The task is to find the biaxial strain in the (001) plane that brings the volume per atom of In6PtGe2O9 (Fm-3m) to 14.91 Å³, within 0.01 Å³. Each run is a calculation with PBE in Quantum ESPRESSO. The calculations are limited to the settings 0, +0.5, +1 and +1.5 %.

Start with a run at 0 %. This gives 14.85 Å³. We have a value that is too low. It is known that stretching a crystal usually gives it more volume. That points the search toward +1 %. With +1 % we obtain 14.97 Å³.

We draw a straight line through the last two results. It meets the target near +0.50 %. We run at +0.5 %, the closest setting, and get 14.91 Å³. The value matches the target within the tolerance. The search is complete after three runs.